Target: mean nearest-neighbour distance = 1.8630 Å ± 0.0400 Å. Candidates: 12 crystals of space group P2/m. Method: PBE in Quantum ESPRESSO, one candidate per run. Known mean atomic mass of the candidates:

| candidate | mean atomic mass (u) |
|---|---|
| Cu5Pt3 | 112.9 |
| Ni4HCl | 45.2 |
| AlAg5 | 94.4 |
| ZrTiN2 | 41.8 |
| Cu3Ag3Au2Sn4 | 115.3 |
| AlAg | 67.4 |
| Mg5ZnO6 | 23.6 |
| TaSbO5 | 54.7 |
| Ba4SnPbO8 | 71.7 |
| Co3Ni4Ag | 64.9 |
| Li4CoCuO4 | 21.4 |
| LiSn | 62.8 |

In earlier results for crystals of space group P2/m, the mean nearest-neighbour distance mostly rises with the mean atomic mass: a higher mean atomic mass goes with a larger mean nearest-neighbour distance. The candidates are chosen accordingly. The first candidate is Cu5Pt3, with a mean nearest-neighbour distance of 2.6082 Å. The value is above the target, which calls for a lower mean atomic mass. TaSbO5, at 54.7 u, gives 1.9453 Å. A linear estimate gives about 47.5 u for the mean atomic mass required. Among the candidates not yet calculated, Ni4HCl is closest at 45.2 u. Its result is 1.8892 Å. The tolerance is met, and this crystal is the one looked for. The search took three runs.